We ask at which biaxial strain in the (111) plane the volume per atom of CdSe (zinc blende) reaches 28.157 Å³ within 0.060 Å³, and answer this with Stillinger-Weber calculations in LAMMPS 22 Jul 2025. We compute this quantity only at 0, +0.8, +1.6 and +2.4 %.

We start at 0 % and obtain 27.681 Å³. The value so far is too low. Since stretching a crystal usually gives it more volume, the next run uses +0.8 %, which gives 27.994 Å³. This moves toward the target without reaching it. A further step to +1.6 % gives 28.306 Å³. Neither +0.8 % nor +1.6 % yields a result within the tolerance, although the target of 28.157 Å³ lies between them. We report +1.6 % as the closest, with 28.306 Å³, and a straight line through both results meets the target at about +1.22 %.